For Li2AlRh (F-43m), we look for the strain along [110] under uniaxial stress that brings the mean nearest-neighbour distance to 2.5907 Å, within 0.0009 Å. The runs are done with MACE-MPA-0 in MACE. Runs can only be done at 0, +1.2, +2.4 and +3.6 %. Nothing in between is available.

A first run at 0 % gives a value of 2.6031 Å. With the first run at an extreme setting giving too high a value, there was only one way to go, and +1.2 % was run next, giving 2.5965 Å. The linear estimate from the last two runs puts the target near +2.3 %. We run at +2.4 %, the closest setting, and obtain 2.5904 Å. This lies within the tolerance, and the search ends.